Calculations with PET-OMat-S in UPET were used to determine at which biaxial strain in the (001) plane the density of Rh (fcc) came to 12.061 g/cm³, within 0.020 g/cm³. Only the settings -1.6, -0.8, 0, +0.8 and +1.6 % were available for the runs.

Starting at 0 %, the first result was 12.170 g/cm³.

Because stretching a crystal usually lowers its density, and the value obtained so far was too high, the appropriate next setting was +0.8 %. It gave 12.061 g/cm³. That value was close enough to 12.061 g/cm³, and no further runs were made. In total the search took two runs.